At which thickness of a film with (11-20) faces does the work function of SrPtAs (P6_3/mmc) come to 3.928 eV, within 0.008 eV? Calculations with LDA, performed in VASP 6.6.1, are used to answer this. The geometries were taken from an earlier relaxation with PBE. Calculations are available only at the following settings: 4.3, 6.4, 8.6 and 10.7 Å.

The first run, at 10.7 Å, gives 3.984 eV. The opening run was placed at the end of the range and returned a value above the target. This leaves candidate settings on one side only. The run at 6.4 Å follows and yields 3.906 eV. The target lies between the results at 6.4 Å and 10.7 Å, so the next run is made at 8.6 Å, between the two. It gives 3.927 eV. The result is close enough to the target, and the search stops after three runs.